Tuning the volume per atom of Zr2Hf3N5 (R-3m) by strain along [1-100] under uniaxial stress

I need the strain along [1-100] under uniaxial stress at which Zr2Hf3N5 (R-3m) has a volume per atom of 11.482 Å³, with a tolerance of 0.010 Å³. To find it I ran PBEsol calculations in VASP at several settings. My runs are limited to -2, -1, 0, +1 and +2 %.

My first setting was -2 %, which gives 11.426 Å³.

It is known that stretching a crystal usually gives it more volume. The value I have is too low, so I stepped to -1 % on the appropriate side and obtained 11.476 Å³.

This value is acceptable, and I stopped the search.